The question is which strain along [0001] under uniaxial stress brings the uniaxial stress of GeSn (wurtzite) to -1.280 GPa within 0.300 GPa. It is answered by runs with PBEsol in the unnamed plane-wave code. The available settings are limited to -2.4, -1.2, +1.2 and +2.4 %.

The first run, at +2.4 %, gives 2.362 GPa. So far the value is too high. It is known that more stretching needs more tensile stress. This points to -1.2 % as the next setting. The result is -1.392 GPa.

This is within the tolerance. The search ends. The runs, interpolated, place exactly -1.280 GPa near -1.09 %.